Among 16 crystals of two elements, I looked for one with a density of 9.137 g/cm³, within 0.300 g/cm³, calculating the density with PBE+D3(BJ) in the unnamed plane-wave code for one candidate at a time. Below is the mean atomic mass of every candidate, which did not need to be calculated:

| candidate | structure | mean atomic mass (u) |
|---|---|---|
| SnO2 | C2/m | 50.24 |
| BN | Cm | 12.41 |
| HgTe | P3_121 | 164.09 |
| PbO2 | R-3m | 79.73 |
| MgSe | rock salt | 51.64 |
| RbSi2 | P4/mmm | 47.21 |
| RbBr | CsCl type | 82.69 |
| CdS | wurtzite | 72.23 |
| LiSe2 | P-3m1 | 54.96 |
| SiC | wurtzite | 20.05 |
| Al2O3 | R-3c | 20.39 |
| Al2O3 | Pmm2 | 20.39 |
| LiP2 | Cmce | 22.96 |
| LiCl | rock salt | 21.20 |
| AlNi3 | Fm-3m | 50.77 |
| SiC | P1 | 20.05 |

For crystals of two elements, earlier results indicate that the density is mostly higher where the mean atomic mass is higher. The choice of candidates followed this.

The first calculation, for SiC (P1), gave 2.737 g/cm³. This value is too low. A higher mean atomic mass was called for, so I chose RbBr, at 82.69 u, which gave 3.964 g/cm³. The result being too low, the next candidate was HgTe, which has a higher mean atomic mass (164.09 u). It gave 9.010 g/cm³. This is the crystal I was looking for, so the search ends here.